Share of Si replaced by Ge at which Si2Sn (C2/m) attains the wanted lattice parameter c

At which share of Si replaced by Ge does the lattice parameter c of Si2Sn (C2/m) come to 5.903 Å, within 0.008 Å? This is answered by PET-OMAD-S calculations carried out in UPET. Runs are restricted to 0, 25, 50, 75 and 100 %, and no other settings can be used.

The calculation at 75 % yields 5.939 Å.

Since the result is too high and one run does not show the direction, 100 % is tried next. The result is 5.987 Å.

From a straight line through the last two results, the target is expected at about 56 %. The run at 50 %, the nearest possible, gives 5.897 Å.

Since the target is reached within the tolerance, the search is complete.